## Which share of Ti replaced by Hf gives the wanted distance to the site's neighbours for Ti3Au (Pm-3n)

At which share of Ti replaced by Hf does the distance to the site's neighbours of Ti3Au (Pm-3n) equal 3.0021 Å, within 0.0020 Å? Calculations with r2SCAN in VASP settle it. The search is limited to 0, 4.17, 8.33 and 16.67 %. Runs cannot be made at any other setting.

First run: at 8.33 %, the value is 2.9958 Å. That is too low. The direction is not yet known. A second run goes at 4.17 %. It gives 2.9930 Å.

The last two runs define a straight line. It meets the target near 17.7 %. The run is made at 16.67 %, the nearest setting, and gives 3.0007 Å. This lies within the tolerance. The search took three runs.